**Selection from crystals that contain chromium for a given formation energy**

Which of 13 crystals that contain chromium has a formation energy of −1.6171 eV/atom, within 0.0800 eV/atom? Formation energy is calculated one candidate at a time with PBEsol in Quantum ESPRESSO 7.5. Mean nearest-neighbour distance for each candidate, from earlier calculations:

| candidate | structure | mean nearest-neighbour distance (Å) |
|---|---|---|
| TaCrN2 | P4/mmm | 2.1109 |
| VCr | CsCl type | 2.4916 |
| NbCrSi | P-62m | 2.4587 |
| TiCrO4 | Cmmm | 1.9062 |
| MgCrO2 | R-3m | 2.0839 |
| Nb2CrCN2 | Immm | 2.1150 |
| CrO2 | P4_2/mnm | 1.8858 |
| CrMoO6 | P4/mmm | 1.8269 |
| CrSbAsO6 | P312 | 2.0044 |
| CrMoSi2 | P2_1 | 2.3766 |
| CrMo2N3 | R32 | 2.0674 |
| Cr12CdHgGe2 | Fm-3 | 2.2138 |
| Ti2Cr6CN3 | C2 | 1.9062 |

Among crystals that contain chromium, a larger mean nearest-neighbour distance has mostly gone with a higher formation energy in earlier results. The choice follows this. First candidate: Ti2Cr6CN3, formation energy −0.5961 eV/atom. To bring the result down, CrMoO6 was tried, having a smaller mean nearest-neighbour distance of 1.8269 Å. It gives −1.5809 eV/atom. It is within tolerance, so this is the crystal sought.